At which biaxial strain in the (0001) plane does the in-plane stress of Zn4TeSe2S (P3m1) come to 3.3 GPa, within 0.4 GPa? I used Stillinger-Weber calculations in LAMMPS to find out. Calculations are possible at -2, -1, +1 and +2 % only, and at no other setting.

My first run was at -2 %, and the result is -3.7 GPa.

So far the value is too low. Since more stretching needs more tensile stress, I moved to -1 %, which gives -1.8 GPa.

Drawing a straight line through the last two points puts the target at about +1.7 %. At +2 %, the closest available setting, the result is 3.3 GPa.

The result meets the target of 3.3 GPa within the tolerance, so the search ends after three runs.